Problem: which of 12 crystals that contain potassium has a formation energy of -2.7473 eV/atom, within 0.0800 eV/atom? The formation energy is calculated for one candidate at a time with MACE-MPA-0 in MACE. The volume per atom of each candidate is known from earlier calculations and is listed in the table below.

| candidate | structure | volume per atom (Å³) |
|---|---|---|
| KYSn2O6 | P4/mmm | 13.5 |
| KCdSb | P4/nmm | 33.2 |
| KMnCuCl6 | P312 | 27.3 |
| KLiNbBiO6 | R3 | 13.8 |
| KLaZrTiO6 | I-4 | 13.2 |
| KLaNb2O6 | I-42m | 13.3 |
| K6TaNbSe16 | C2 | 31.6 |
| K2TeI6 | Fm-3m | 46.5 |
| RbK3Sn2I12 | P1 | 45.2 |
| KTaBi2O6 | P4mm | 15.6 |
| K2BaS2 | P-3m1 | 33.3 |
| KScTi2O6 | Fm-3m | 11.5 |

Earlier results for crystals that contain potassium show that those with a larger volume per atom mostly have a higher formation energy. This guides the choice of the next candidate.

To start, we take KMnCuCl6, which gives -1.1648 eV/atom. To bring the result down, the search picks a crystal with a smaller volume per atom: KScTi2O6 (11.5 Å³). It gives -2.8058 eV/atom. Since this crystal meets the target, the search is complete after two runs.